# Searching over pressure for a target density in Si7Ge8Sn (P-4m2)

Here we search for one setting. What pressure brings the density of Si7Ge8Sn (P-4m2) to 4.285 g/cm³? We accept any result within 0.010 g/cm³. The runs use GPAW 26.7.0 with PBEsol. We can only run the calculation at a fixed set of settings. These are 0, 2, 4 and 6 GPa.

We start at 0 GPa. The result is 4.186 g/cm³. We are too low at the moment. Recall that pressure raises the density. This points us to 4 GPa, which gives 4.384 g/cm³. Draw a straight line through the last two runs. It reaches the target at about 2.0 GPa. The nearest available setting is 2 GPa. It gives 4.289 g/cm³. This is within the tolerance, and the search ends. In total we made three runs.

Below, each run appears once, in the order in which it was made.

```
pressure (GPa)  density (g/cm³)
0                         4.186
4                         4.384
2                         4.289
```